A screen of crystals of space group C2/m for a chosen minimum direct gap

The question was which of 11 crystals of space group C2/m had a minimum direct gap of 1.39 eV, within 0.10 eV. We calculated the minimum direct gap one candidate at a time, with vdW-DF-C09 in SIESTA 5.4.2.

The table shows the formation energy of the candidates, as found in earlier calculations.

```
candidate  formation energy (eV/atom)
AgBiCl4                       -1.0140
Zr2SiGeO8                     -2.9446
Hf2Al2O7                      -3.2378
SbSeS                         -0.3320
Zr2Al2O7                      -3.2069
CdSn3O4                       -1.2596
PSeS                          -0.0996
ZrHf2Se6                      -1.4065
Hf2SiGeO8                     -3.0038
SiGePb2O8                     -1.5442
BiSeS                         -0.4280
```

We relied on a trend seen in crystals of space group C2/m. Where the formation energy was higher, the minimum direct gap was mostly smaller. The next candidate was picked on that basis.

1. We started with BiSeS. It gave 0.88 eV.
2. The value fell short, so we moved to a lower formation energy. AgBiCl4, at -1.0140 eV/atom, gave 1.44 eV.

This was the one. It met the target of 1.39 eV, and the search ended after two runs.